Choosing among crystals of four elements by their effective electron masses

We search 14 crystals of four elements for an effective electron mass of 0.726 mₑ, allowing 0.030 mₑ. The candidates are calculated one after another with LDA, using Quantum ESPRESSO 7.5.

The band gap of the candidates, from earlier calculations, is as follows.

```
candidate	band gap (eV)
HfSi2Ge3N8 (C2)	1.9
Al5SbAs3P (R3m)	0.3
Cs2YAgF6 (Fm-3m)	3.0
Ba3NaBiO6 (R-3c)	2.1
Sr2TiSnO6 (P4mm)	3.1
YScInN3 (P3m1)	1.1
ScAl2GaN4 (P3m1)	2.9
Zr3HfPb4S12 (Pm)	0.9
SrCaSn2O6 (P4/mmm)	1.8
ZrSiN2O (Cm)	2.7
YGaBiN3 (P3m1)	0.5
Sc2Al3GaN6 (P3m1)	0.9
HfTiPb2O6 (Fm-3m)	2.4
ScAlIn2N4 (Cmmm)	1.2
```

The choice is guided by earlier results for crystals of four elements, in which a larger band gap mostly comes with a larger effective electron mass. First, YGaBiN3 is calculated. The result is 0.156 mₑ. This is too low, so the next candidate should have a larger band gap: ScAlIn2N4, with 1.2 eV. It gives 0.253 mₑ. Since the value is too low, we choose SrCaSn2O6, whose band gap is larger, at 1.8 eV. Its result is 0.226 mₑ. The rule of thumb fails for SrCaSn2O6, whose result moved away from the target. So the band gap is not the whole story. We continue the search. To bring the value up, we pick a crystal whose band gap is larger: HfTiPb2O6, at 2.4 eV. The result is 0.747 mₑ. This crystal meets the target of 0.726 mₑ within the tolerance, so it is the one we wanted.